**Finding the right biaxial strain in the (010) plane for a target density of Ti3Mo5CN7 (Cm)**

For Ti3Mo5CN7 (Cm), which biaxial strain in the (010) plane brings the density to 7.37 g/cm³, give or take 0.02 g/cm³? We find out by running PBE in VASP. Keep in mind that the runs are limited to 0, +1.2, +2.4 and +3.6 %.

Starting at 0 %, we obtain 7.60 g/cm³. We are too high at the moment. Recall that stretching a crystal usually lowers its density. Following that, we try +2.4 % next, which gives 7.36 g/cm³. This lands close enough to 7.37 g/cm³, and we stop.